At which pressure does the maximum zone-centre phonon frequency without LO shift of TiCu (P4/nmm) reach 303.37 cm⁻¹, within 1.00 cm⁻¹? We answer this with calculations using PET-OMAD-S in UPET. Runs are available at 0, 2, 4, 6 and 8 GPa and at no other settings.

We start at 8 GPa and get 327.02 cm⁻¹. The value from the first run, made at the end of the range, is too high. The remaining settings all lie on one side, so 6 GPa comes next. It yields 321.43 cm⁻¹.

A linear estimate from the last two runs points to about -0.5 GPa. The nearest setting available is 0 GPa, and there the result is 303.98 cm⁻¹. With 303.98 cm⁻¹ at 0 GPa, the target is met, and the search is done after three runs.